Search over biaxial strain in the (10-10) plane for a chosen volume per atom of SnS2 (CdI2 type)

The question here is which biaxial strain in the (10-10) plane brings the volume per atom of SnS2 (CdI2 type) to 22.476 Å³, within 0.060 Å³. I ran r2SCAN+rVV10 in VASP 6.6.1 to find it. The available runs cover -1.6, -0.8, 0, +0.8 and +1.6 % and nothing in between.

At 0 % the result is 23.050 Å³. At this point the value was too high, and it is known that stretching a crystal usually gives it more volume. Following that, I tried −1.6 %, which gave 22.450 Å³.

That is within the tolerance, so I ended the search here after two runs. An interpolation between the runs puts exactly 22.476 Å³ at about −1.531 %.